For HfRuSn2O6 (P4/mmm), we look for the pressure that gives a mean nearest-neighbour distance of 2.147 Å (within 0.002 Å). Calculations with SevenNet-l3i5 in SevenNet 0.13.0 will tell us. The available settings are 0, 4, 8 and 16 GPa. No values in between can be computed here.

Our starting point is 0 GPa. There the value is 2.170 Å. We are too high at the moment. Recall that pressure usually brings the atoms closer together. This points us to 8 GPa, which gives 2.147 Å. That meets the tolerance. No further runs are needed.